The question was which pressure brings the lattice parameter a of Cs2O (R-3m) to 3.99 Å, give or take 0.01 Å. I answered it with r2SCAN runs in VASP. We can only run it at 0, 2, 4 and 6 GPa.

First I tried 0 GPa. The result was 4.20 Å.

We are too high at this point. It is known that pressure usually shortens the lattice parameters. That points to 4 GPa, which gives 4.00 Å. This lies within the tolerance of the target. The search took two runs.